Task: among 14 crystals that contain indium, find one with a band gap of 3.879 eV, within 0.200 eV. Each candidate is calculated in turn with HSE06 in the unnamed plane-wave code. Relaxation of the structures was done earlier, with PBEsol. Known values of the mean atomic mass for all candidates:

```
candidate,structure,mean atomic mass (u)
Al2In4Sb3P3,Cm,81
Sc2InCo,P4/mmm,66
GaIn3As2P2,Amm2,78
In3Ag5O4,C2/m,79
AlInSbAs,P3m1,85
ScInO3,P6_3/mmc,42
GaInO3,R3c,47
In5Sn,R32,115
AlGa2InO6,Cm,38
In4Bi3Sb,I4mm,151
Li2ScInO4,I-4m2,30
InTlS2,P6_3/mmc,96
Ga3InN4,P3m1,48
In2CuSnO6,P-6m2,51
```

We choose by mean atomic mass. For crystals that contain indium, a higher mean atomic mass has mostly gone with a smaller band gap. Li2ScInO4 is calculated first. Its band gap is 4.535 eV. The value is too high. A higher mean atomic mass should help, so we try ScInO3 (42 u). It gives 3.939 eV. This is the crystal we were looking for.